Which of 9 point defects in crystals that contain scandium has a substitution energy of 6.1 eV, within 0.2 eV? We calculate the substitution energy for one candidate at a time with MACE-MPA-0 in MACE.

The table below summarizes what earlier calculations give for the change in volume per atom of each candidate.

| candidate | crystal structure | defect | change in volume (%) |
|---|---|---|---|
| YSc3InN5 | R3m | Si-doped, cell of 30 atoms | 3.8 |
| ScAlInN3 | P3m1 | Sn-doped, cell of 24 atoms | -0.4 |
| LuScSi2O7 | C2 | Ca-doped, cell of 44 atoms | 2.2 |
| Y2ScInN4 | R-3m | Hf-doped, cell of 32 atoms | -0.1 |
| Sc2InN3 | Immm | S-doped, +2.4% biaxial strain in the (001) plane, cell of 30 atoms | 2.1 |
| ScRu | CsCl type | Hf-doped, cell of 32 atoms | 0.1 |
| ScAl2In3N6 | P31m | Sn-doped, cell of 36 atoms | -0.4 |
| YScIn2N4 | Pmmm | Mg-doped, cell of 32 atoms | -2.0 |
| ScN | rock salt | Si-doped, cell of 32 atoms | 4.0 |

Among point defects in crystals that contain scandium, earlier results indicate that the change in volume per atom and the substitution energy tend to rise together. This is used to guide the choice. Our first calculation, for Hf-doped ScRu, yields -0.9 eV. With the result below the target, we try Si-doped ScN, whose change in volume per atom of 4.0 % is larger. Its result is 6.2 eV. It therefore matches the target of 6.1 eV, and the search is complete.